Finding a wanted density among crystals of space group P-62m that contain carbon

Aim: among 9 crystals of space group P-62m that contain carbon, find one with a density of 4.5 g/cm³, within 0.2 g/cm³. Candidates are calculated one by one with PBE in VASP. The table gives the known mean atomic mass for every candidate.

| candidate | mean atomic mass (u) |
|---|---|
| V4P2C | 39.68 |
| Hf5SnC6 | 90.27 |
| Mo4P2C | 65.39 |
| NbRuC | 68.66 |
| Na4Te6CO | 73.80 |
| TiRuC | 53.65 |
| Ti6Si2C | 39.49 |
| HfRuC | 97.19 |
| ZrRuC | 68.10 |

For crystals of space group P-62m that contain carbon, earlier results suggest that the density is mostly higher where the mean atomic mass is higher, so the choice follows the mean atomic mass. The first candidate, NbRuC, gives 9.6 g/cm³. To come down, the next choice is V4P2C, whose mean atomic mass of 39.68 u is lower. It gives 5.6 g/cm³. This is too high. The next candidate should have a lower mean atomic mass. Ti6Si2C, at 39.49 u, gives 4.6 g/cm³. That matches the target of 4.5 g/cm³, so this is the crystal sought, found after three runs.